Searching crystals of space group C2/m for a target band gap

Among 10 crystals of space group C2/m, we look for a band gap of 0.88 eV within 0.10 eV, computing each candidate with HSE06 in VASP. We first relax all structures with PBEsol and then run the calculations on them. Each candidate comes with a known mean atomic mass, as listed here:

| candidate | mean atomic mass (u) |
|---|---|
| MnBi2Se4 | 112.7 |
| YAlInN3 | 45.5 |
| Lu3InN4 | 87.0 |
| Ti3SiO8 | 25.0 |
| Cs4NiPdBi4 | 153.3 |
| Y2ScInN4 | 49.2 |
| Sr2PtTeO6 | 59.4 |
| MgGeO3 | 29.0 |
| Mg2CdC3N6 | 23.4 |
| LiCu7O4 | 43.0 |

Among crystals of space group C2/m, a higher mean atomic mass has mostly gone together with a smaller band gap in earlier results, and the search makes use of this.

Candidate one is Lu3InN4, which yields 2.22 eV.

The result lies above the target. We move to a higher mean atomic mass and choose Cs4NiPdBi4 (153.3 u), which yields 0.89 eV.

That is within the tolerance, so the search has found its crystal.